The aim is to find the biaxial strain in the (001) plane at which the mean nearest-neighbour distance of Ta3Pt5W2 (P4/mmm) reaches 2.7383 Å, to within 0.0040 Å. This is determined from calculations with PET-OMAD-S in UPET. Results can only be obtained for -2.25, -1.5, -0.75 and 0 %.

The first run, at -0.75 %, gives 2.7290 Å. At this stage the result is too low. It is known that stretching a crystal usually moves its atoms apart, so the search moved to 0 %, which gave 2.7497 Å. The search ends without a match. Settings -0.75 % and 0 % are neighbours whose results bracket 2.7383 Å, yet both fall outside the tolerance. Of the two, -0.75 % comes closest at 2.7290 Å. Linear interpolation puts the target at roughly -0.41 %.